**FeNi (P4/mmm): matching a target volume per atom by varying the biaxial strain in the (001) plane**

The question was at which biaxial strain in the (001) plane the volume per atom of FeNi (P4/mmm) reached 11.34 Å³, within 0.02 Å³. We answered it with PBE calculations in CP2K 2026.2. The answer had to come from runs at -2, -1, 0 and +1 %. Those were the only settings allowed.

The search began at 0 %, which gave 11.45 Å³. Stretching a crystal usually gives it more volume. The value so far was too high, so this fixed the side to search. We ran -2 % and obtained 11.21 Å³. From the last two runs, a straight line gave about -0.9 %. We took -1 %, the closest available. It gave 11.33 Å³. This was within the tolerance. The search stopped.